So here's the problem: of 12 crystals of space group C2, which one has a mean nearest-neighbour distance of 1.711 Å, to within 0.030 Å? We'll compute the mean nearest-neighbour distance one candidate at a time, with PBE in CP2K 2026.2.

What we already know for every candidate is the mean atomic mass, listed here.

| candidate | mean atomic mass (u) |
|---|---|
| Ti3Ge3S2O2 | 46 |
| Ga2In4As5P | 84 |
| ZrHfTi2Si4Ge4 | 64 |
| MgSi2SnO7 | 28 |
| Hf2Si3Ge | 86 |
| LaLuTa2O8 | 67 |
| GeSnO4 | 43 |
| Si4Sn | 46 |
| Al2GaIn4As7 | 79 |
| Ti2SiGe3 | 57 |
| W2MoSi3Ge3 | 85 |
| TaWSi2Ge2 | 94 |

For crystals of space group C2, the mean atomic mass and the mean nearest-neighbour distance have mostly risen together in earlier results: a higher mean atomic mass, a larger mean nearest-neighbour distance. That tells us where to look next.

First we calculate LaLuTa2O8. The result is 1.969 Å.

The value is above the target, so we move to Si4Sn, with its lower mean atomic mass of 46 u. It gives 2.420 Å.

The rule of thumb doesn't hold for Si4Sn: the result got further from the target, so other things matter besides the mean atomic mass. We're over the target, so the next candidate should have a lower mean atomic mass. MgSi2SnO7 has 28 u, and it comes out at 1.721 Å.

This is close enough to the target of 1.711 Å, so the search can stop with this crystal.